For SrTiO3 (cubic perovskite), a minimum direct gap of 3.49 eV is wanted, within 0.02 eV. The strain along [111] under uniaxial stress that gives it is found from G0W0@PBE calculations in ABINIT 10.8.3. Relaxation of the structures was done beforehand, with LDA. Runs are possible only at -4.5, -3, -1.5 and 0 %.

At 0 %, a first value of 3.74 eV is obtained. Too high a value was returned by the first run. That run had been made at an extreme setting. For this reason the remaining candidates all lie on one side, and -3 % is taken next. The result is 3.49 eV. This is within the tolerance, and the search ends.